Adjusting shear strain between [1-100] and [0001] to reach a target mean nearest-neighbour distance in Co3Cu (P-6m2)

This search looks for the shear strain between [1-100] and [0001] that brings the mean nearest-neighbour distance of Co3Cu (P-6m2) to 2.457 Å within 0.001 Å. All runs use PBE in Quantum ESPRESSO 7.5. We can run the calculations at 0, +1.12, +2.25 and +3.38 %, and at no other settings.

The search begins at 0 %, which gives 2.468 Å.
Starting from an end setting gave a result that is too high. The search therefore proceeds in the one direction left open, to +2.25 %, where the result is 2.457 Å.
With this result inside the tolerance, no further runs are needed.